**Searching among crystals that contain selenium for a set value of minimum direct gap**

This search covers 9 crystals that contain selenium. The target is a minimum direct gap of 4.491 eV, within 0.100 eV. HSE06@PBE calculations in GPAW 26.7.0 are run for one candidate at a time. The geometries used here come from an earlier relaxation with r2SCAN.

The table below lists the mean atomic mass of each candidate, which is already known.

| candidate | mean atomic mass (u) |
|---|---|
| SiSe2 (P3_121) | 62 |
| Li2Se (antifluorite) | 31 |
| Na2HgSe2 (I4/mmm) | 81 |
| Ca2TeSe (R3m) | 72 |
| SrSe2C2N2 (C2/c) | 43 |
| Mg2Cd2Te2SeS (Pmm2) | 80 |
| Be3HgSe2S2 (Pmm2) | 56 |
| CdPbTeSe (R3m) | 132 |
| Mg3HgSe2S2 (Pmm2) | 62 |

Within crystals that contain selenium, the mean atomic masses and minimum direct gaps from earlier results mostly move in opposite directions. A higher mean atomic mass thus points to a smaller minimum direct gap. This guides which candidate is tried next.

1. We start with Mg3HgSe2S2. The calculation gives 2.282 eV.
2. The value is below the target. The next candidate needs a lower mean atomic mass. SrSe2C2N2 has 43 u and gives 4.510 eV.

The tolerance is met by this crystal. The search took two runs in total.